# Identifying a crystal with a prescribed maximum zone-centre phonon frequency without LO shift among crystals of three elements

The goal was to identify which of 11 crystals of three elements has a maximum zone-centre phonon frequency without LO shift of 675 cm⁻¹ to within 20 cm⁻¹. For this purpose, the maximum zone-centre phonon frequency without LO shift was calculated with PET-MAD-S 1.6 in UPET, one candidate after another. The table below lists the volume per atom of each candidate, as known from earlier calculations.

| candidate | structure | volume per atom (Å³) |
|---|---|---|
| ZnPtAs2 | R3m | 21.85 |
| Mg4HfN4 | P-43m | 12.95 |
| HfZnP2 | R3m | 22.54 |
| Sc2BiF9 | Cmmm | 18.75 |
| WMo2Se9 | P-3m1 | 29.27 |
| TiMoN2 | Pmm2 | 9.82 |
| Si2SnO6 | C2 | 14.26 |
| LiIn2Ag | F-43m | 20.12 |
| Ta3V2C5 | Immm | 10.32 |
| Hg4Te3S | P-4m2 | 33.02 |
| ZnCdSe2 | P-4m2 | 25.63 |

Since earlier results for crystals of three elements show that a lower maximum zone-centre phonon frequency without LO shift is mostly found where the volume per atom is larger, the search was directed accordingly.

1. For the first candidate, LiIn2Ag, we obtain a maximum zone-centre phonon frequency without LO shift of 234 cm⁻¹.
2. As the value lies below the target, the search continued with Ta3V2C5, which has a smaller volume per atom of 10.32 Å³ and gives 665 cm⁻¹.

With agreement within the tolerance, this crystal is the one sought, found after two runs.